# Adjustment of shear strain between [0001] and [1-100] to set the minimum direct gap of AlGa3Sb4 (R3m)

Problem: find the shear strain between [0001] and [1-100] at which the minimum direct gap of AlGa3Sb4 (R3m) reaches 0.90 eV within 0.01 eV. The minimum direct gap is calculated with LAK in VASP. The atomic positions and cell shapes come from an earlier relaxation with LDA. Calculations are available only at the following settings: 0, +1.12, +2.25 and +3.38 %.

Starting at 0 %, the result is 0.94 eV.

An extreme setting was used first and gave a value above the target. The search is thus confined to the settings on the opposite side, of which +2.25 % is taken next. It yields 0.85 eV.

The linear estimate based on the last two runs is +1.0 %. At +1.12 %, the nearest setting available, the result is 0.90 eV.

The tolerance is met, and no further runs are needed. The search took three runs.